**Screening mercury-doped crystals for a target substitution energy**

This workflow searches 12 mercury-doped crystals for a substitution energy of 3.3 eV, accepting results within 0.1 eV. Each candidate is calculated in turn with PET-OMAD-S in UPET 0.3.1.

Each candidate's distance to the site's neighbours has already been calculated. The values are summarised in the table below.

```
candidate   crystal structure                      defect  mean distance to neighbours (Å)
ZnTe                 wurtzite  Hg-doped, cell of 36 atoms                           2.7826
InMo6As                  Pm-3  Hg-doped, cell of 32 atoms                           2.7936
GaCuS2                  I-42d  Hg-doped, cell of 32 atoms                           2.5095
LiZnN            half-Heusler  Hg-doped, cell of 48 atoms                           2.3326
In2CuAu3                 P4mm  Hg-doped, cell of 24 atoms                           2.9034
GaCuSn2O6                  R3  Hg-doped, cell of 40 atoms                           2.3668
Zn2Cd2SeS3               P3m1  Hg-doped, cell of 32 atoms                           2.5457
CuH                  wurtzite  Hg-doped, cell of 36 atoms                           2.1647
In2Pt            antifluorite  Hg-doped, cell of 24 atoms                           2.8059
ZnCu2SiTe4              I-42m  Hg-doped, cell of 32 atoms                           2.8010
Ag2SiTe3               Cmc2_1  Hg-doped, cell of 36 atoms                           2.8490
In3Sb2P                  P3m1  Hg-doped, cell of 24 atoms                           2.7451
```

For mercury-doped crystals, earlier calculations indicate that a lower substitution energy mostly accompanies a larger distance to the site's neighbours. The candidates are ranked accordingly.

The calculation for Hg-doped ZnCu2SiTe4, the first candidate, yields a substitution energy of 0.5 eV.

Since the value is too low, Hg-doped LiZnN is tried next because of its smaller distance to the site's neighbours of 2.3326 Å. Its result is 4.8 eV.

The last two results, joined by a straight line, indicate a distance to the site's neighbours of around 2.4960 Å. The closest candidate still available is Hg-doped GaCuS2 (2.5095 Å). Its result is 1.3 eV.

Drawing a straight line through the two most recent results points to a distance to the site's neighbours near 2.4084 Å. We therefore try Hg-doped GaCuSn2O6 (2.3668 Å) and obtain 3.4 eV.

That matches the target within the tolerance, and the search stops.